At which share of Zn replaced by Mg does the mean nearest-neighbour distance of Zn4Cd4Te5Se3 (Pm) come to 2.5882 Å, within 0.0050 Å? This question is addressed by r2SCAN calculations performed with VASP. The search is restricted to the discrete settings 0, 25, 50, 75 and 100 %.

Starting at 75 %, we obtain 2.6588 Å.

With the result too high and only one point available, the trend cannot be inferred, so we also calculate at 25 %, obtaining 2.6105 Å.

The last two runs, joined by a straight line, indicate a setting of about 2 %. The nearest available choice is 0 %, returning 2.5905 Å.

The target is reproduced within the tolerance, and the search terminates at this point.